The task is to find, among 10 crystals that contain cobalt, a crystal with a longitudinal speed of sound of 4.423 km/s, to within 0.090 km/s, calculating one candidate at a time with MACE-MPA-0 in MACE. Each candidate's mean nearest-neighbour distance is already known from earlier calculations, and the table below lists them:

| candidate | structure | mean nearest-neighbour distance (Å) |
|---|---|---|
| Mn2Fe2CoNiPt2 | Pc | 2.5315 |
| CoMoB | P-62m | 2.2281 |
| TiCoPt2Si4 | Pm | 2.3916 |
| HfV2Co2 | I4/mmm | 2.4360 |
| Al5CoNi4 | Cmmm | 2.4859 |
| Fe4Co3Ni | Im-3m | 2.4750 |
| Al4CoPtIr2 | Cmmm | 2.5497 |
| Co3NiSi2 | Pm | 2.3083 |
| Fe4CoNi3 | R3m | 2.5272 |
| Co2NiCu | Imm2 | 2.4915 |

We lean on earlier results for crystals that contain cobalt here, which show that those with a larger mean nearest-neighbour distance mostly have a lower longitudinal speed of sound.

The first candidate is CoMoB, with a longitudinal speed of sound of 7.579 km/s.

The result is too high, so a crystal with a larger mean nearest-neighbour distance comes next: Mn2Fe2CoNiPt2, with a mean nearest-neighbour distance of 2.5315 Å. It gives 4.439 km/s.

With that result, close to 4.423 km/s, this crystal is the one the search was looking for.